# Finding the strain along [111] under uniaxial stress that gives TiN (rock salt) the mean nearest-neighbour distance we want

You wanted to know at which strain along [111] under uniaxial stress TiN (rock salt) has a mean nearest-neighbour distance of 2.1299 Å, to within 0.0004 Å. I ran MEAM in LAMMPS at several settings to find out. The setup allows runs at 0, +0.8, +1.6 and +2.4 %, but not at any other setting.

Starting at 0 %, the calculation gave 2.1210 Å. With the current value too low, and given that stretching a crystal usually moves its atoms apart, the sensible next step was +1.6 %. It produced 2.1268 Å. The last two runs, joined by a straight line, point to roughly +2.46 %. I used +2.4 %, the closest available, and it gave 2.1300 Å. That was close enough, so the search ended after three runs.